Task: among 11 films that contain lead, find one with a band gap of 1.082 eV, within 0.050 eV. The band gap is calculated one candidate at a time with PBEsol in VASP. Candidates and their mean nearest-neighbour distance, from earlier calculations:

```
candidate	crystal structure	film	mean nearest-neighbour distance (Å)
SnPb4TeS4(11-20)	R3m	4.2 Å	2.70
SnPb2Te2Se(100)	Imm2	8.9 Å	2.89
Sn3PbO8(100)	Cmmm	6.8 Å	2.03
Pb4TeSeS2(100)	C2/m	14.1 Å	2.82
Cd2Pb3Te2S3(11-20)	R3m	6.3 Å	2.69
MgAg9Pb2(111)	–	7 Å, Pb at the surface	2.87
Y2Pd2Pb(100)	P4/mbm	11.6 Å	2.83
CdPb(11-20)	R-3m	10.1 Å	3.05
CdPb3Te4(100)	C2/m	7.3 Å	3.01
Mg10CdPb(10-10)	P-62m	9.5 Å	2.97
Cd2SnPb2S5(11-20)	R3m	8.0 Å	2.58
```

In earlier results on films that contain lead, mean nearest-neighbour distances and band gaps mostly move in opposite directions: a larger mean nearest-neighbour distance, a smaller band gap. That guides the choice. A first run on SnPb4TeS4(11-20) returns a band gap of 1.395 eV. Too high. A crystal with a larger mean nearest-neighbour distance comes next: MgAg9Pb2(111), at 2.87 Å. It gives 0.000 eV. Below target, so Pb4TeSeS2(100) is chosen for its smaller mean nearest-neighbour distance of 2.82 Å. It yields 1.093 eV. That matches 1.082 eV within the tolerance, so this is the crystal.